### Finding a target electron affinity among films with (11-20) faces

Among 12 films with (11-20) faces, one with an electron affinity of 3.92 eV, within 0.02 eV, is sought. Calculations use LDA in CP2K 2026.2, for one candidate at a time. Before these calculations, the structures were relaxed with a different method, PBEsol.

The table below gives the band gap of every candidate. These values come from earlier calculations.

| candidate | crystal structure | film | band gap (eV) |
|---|---|---|---|
| GaIn2As3(11-20) | P3m1 | 8.4 Å | 0.91 |
| Al3In2Sb5(11-20) | R3m | 4.5 Å | 1.28 |
| AlIn2Sb2P(11-20) | P3m1 | 4.4 Å | 1.44 |
| CdTe(11-20) | wurtzite | 6.9 Å | 1.90 |
| AlInAsP(11-20) | R3m | 8.2 Å | 1.25 |
| Hg5Ge3Sn2S5(11-20) | – | 9 Å, Sn at the surface | 0.49 |
| AlAgO2(11-20) | R-3m | 7.2 Å | 1.41 |
| Ga5As4P(11-20) | R3m | 7.9 Å | 0.95 |
| SiPbC2(11-20) | P3m1 | 6.8 Å | 0.24 |
| In3AsP2(11-20) | P3m1 | 10.5 Å | 0.86 |
| AlGa2InSb4(11-20) | P3m1 | 4.4 Å | 1.34 |
| Cd5TeS4(11-20) | R3m | 8.4 Å | 1.36 |

The choice follows a trend seen in earlier results for films with (11-20) faces. Those with a larger band gap mostly have a smaller electron affinity. The first candidate is Hg5Ge3Sn2S5(11-20). Its electron affinity comes out at 4.30 eV. The value exceeds the target. A larger band gap is called for. Ga5As4P(11-20) has 0.95 eV and gives 4.13 eV. By a straight line through the last two results, the target needs a band gap of about 1.52 eV. We pick AlIn2Sb2P(11-20), whose band gap of 1.44 eV is closest. It gives 3.90 eV. This meets the target of 3.92 eV, so the search ends here.